Search among 10 crystals that contain arsenic for one with a minimum direct gap of 0.63 eV, with a tolerance of 0.03 eV. The minimum direct gap of each candidate is calculated in turn, with LDA in FLEUR. The geometries used here come from an earlier relaxation with PBEsol. Known mean atomic mass for all candidates:

| candidate | structure | mean atomic mass (u) |
|---|---|---|
| Al6Sb3As2P | P3m1 | 59.0 |
| RuAs2 | Pnnm | 83.6 |
| Al3SbAs2 | P3m1 | 58.8 |
| NaMgAs | P4/nmm | 40.7 |
| B3Sb2As | Imm2 | 58.5 |
| CaZnAsF | P4/nmm | 49.8 |
| Al4SbAsP2 | Pmm2 | 45.8 |
| Ga4SbAsP2 | Pmm2 | 67.2 |
| Al3AsP2 | P3m1 | 36.3 |
| Al2InAs3 | P3m1 | 65.6 |

Previous data on crystals that contain arsenic link a higher mean atomic mass to a smaller minimum direct gap in most cases, and that steers which candidate comes next. First candidate: B3Sb2As, with a minimum direct gap of 1.23 eV. Above target, so the next pick is Ga4SbAsP2, whose mean atomic mass, 67.2 u, is higher. Result: 0.26 eV. The two most recent results, joined by a straight line, point to a mean atomic mass of roughly 63.9 u. Al2InAs3, with 65.6 u, is the nearest remaining candidate, and its calculation gave 0.66 eV. That matches the target within tolerance, and the search ends with this crystal.